For HfSn3O8 (I-42m), the goal is a density of 8.18 g/cm³ within 0.02 g/cm³, and the pressure that gives it is sought through PET-MAD-S 1.6 calculations in UPET. Only the settings 0, 2.5, 5, 7.5 and 10 GPa were available for the runs.

The first run, at 5 GPa, gives 8.29 g/cm³. The value so far is too high. Since pressure raises the density, the next setting is 0 GPa, which gives 8.07 g/cm³.

According to a straight line through the two latest runs, the target should be met near 2.5 GPa. The nearest setting, 2.5 GPa, gives 8.18 g/cm³. This is within the tolerance, and the search ends after three runs.